# Finding the biaxial strain in the (100) plane that gives Al2Ga3In3N8 (Cm) the wanted strain normal to the plane

At which biaxial strain in the (100) plane does the strain normal to the plane of Al2Ga3In3N8 (Cm) reach 1.675 %, within 0.200 %? We answered this with calculations using PBE in the unnamed code. Calculations are available only at -3, -1.5, +1.5 and +3 %, so the answer is limited to these settings.

A first calculation at +3 % yields -1.667 %. The value so far is too low, and since a crystal that is stretched in a plane usually gets thinner across it, the next run moved to -1.5 %, which gave 0.817 %. A linear estimate from the last two runs points to about -3.1 %. We used -3 %, as near to this as possible, and found 1.628 %. With this the target of 1.675 % is met within the tolerance, and the search is complete.